Solution sheet: maximum zone-centre phonon frequency without LO shift of crystals that contain sulfur

Which of 12 crystals that contain sulfur has a maximum zone-centre phonon frequency without LO shift of 292 cm⁻¹, within 7 cm⁻¹? The maximum zone-centre phonon frequency without LO shift is calculated for one candidate at a time, with PET-OMat-S in UPET. The mean atomic mass of each candidate is already known:

```
candidate   structure  mean atomic mass (u)
Ag8SeS3         Pm-3m                 86.51
MgZnCd2S4          Pm                 55.34
NaCrS2           R-3m                 34.78
Zn2BeSeS2        P3m1                 47.14
CdHgSeS          Pmm2                106.01
KIrS2           P-3m1                 73.86
Mg5PbS6          P3m1                 43.42
Ba2SbAsS6       Fm-3m                 66.37
Co2SbAsS2        P2_1                 63.11
Al2NiS4          C2/m                 34.41
Zr3P2S3         P-62m                 53.98
Hg6TeSe3S2         P2                136.01
```

The rule for crystals that contain sulfur is simple. A higher mean atomic mass mostly comes with a lower maximum zone-centre phonon frequency without LO shift. So mean atomic mass guides the search.

We begin with NaCrS2 and get 310 cm⁻¹. Too high. Next is Mg5PbS6, whose mean atomic mass is higher (43.42 u). The result is 380 cm⁻¹. This is further from the target, not closer. So the mean atomic mass is not the only factor. We go on with the search after Mg5PbS6. A higher mean atomic mass should lower the result, so Ba2SbAsS6 (66.37 u) is calculated next, giving 294 cm⁻¹. So this is the crystal we wanted. It meets 292 cm⁻¹.